We want to find the pressure at which CsInSO (Pmm2) has a lattice parameter c of 7.27 Å, give or take 0.01 Å. To get there we run PBE calculations in VASP 6.6.1. The list of possible settings is short: 0, 1.5, 3 and 4.5 GPa. Nothing outside that list can be run.

Starting at 0 GPa, we get 7.37 Å. Here the physics tells us where to go: pressure usually shortens the lattice parameters. Our value is too high, so we step to 1.5 GPa and get 7.31 Å.

A straight line through the two most recent points crosses the target at about 2.5 GPa. Running at the nearest setting, 3 GPa, gives 7.27 Å. That falls within the tolerance, so we are done.